We seek the pressure for which the calculated entropy at 298 K of Li2S (antifluorite) equals 19.84 J/(K·mol of atoms) within 0.30 J/(K·mol of atoms). All runs use PET-OMAD-S in UPET. Only the settings 0, 5, 10, 15 and 20 GPa can be computed.

We begin at 10 GPa, which yields 15.54 J/(K·mol of atoms). The result falls short of the target, but from one run alone the direction of change is unknown. A second run at 15 GPa gives 14.30 J/(K·mol of atoms).

Since the last step led away from the target, the next run is at 5 GPa, on the other side. It yields 17.32 J/(K·mol of atoms). A straight line through the last two runs reaches the target at about −3.3 GPa. The nearest available setting is 0 GPa, which gives 20.02 J/(K·mol of atoms). Since this value is within the tolerance, no further run is needed. In total, the search took four runs.